Selection from crystals of the Cu3Au type on the basis of minimum optical phonon frequency

This memo sets out a search among 12 crystals of the Cu3Au type for a minimum optical phonon frequency of 131 cm⁻¹ within 6 cm⁻¹, calculating one candidate at a time with PBEsol in Quantum ESPRESSO. For each candidate, the mean nearest-neighbour distance from previous calculations is tabulated below.

```
candidate  mean nearest-neighbour distance (Å)
InCd3                                   3.1334
Ti3In                                   2.9051
FeNi3                                   2.4663
TaIr3                                   2.7449
LiPt3                                   2.7029
TiCo3                                   2.5113
HfZn3                                   2.8068
Ni3Si                                   2.4471
Ni3Pd                                   2.5363
AlPd3                                   2.7239
ZnAu3                                   2.8411
LaPb3                                   3.4505
```

For crystals of the Cu3Au type, previous results indicate that the minimum optical phonon frequency is mostly lower where the mean nearest-neighbour distance is larger. The choice of the next candidate follows this trend. LaPb3 was calculated first and gives 58 cm⁻¹. The value falls short of the target. We therefore moved to InCd3, whose mean nearest-neighbour distance is smaller at 3.1334 Å, and obtained 62 cm⁻¹. This is below the target, so a crystal with a smaller mean nearest-neighbour distance was chosen next: TaIr3, whose mean nearest-neighbour distance is 2.7449 Å. It gives 130 cm⁻¹. The result lies within tolerance of the target of 131 cm⁻¹, so the search closes with this crystal.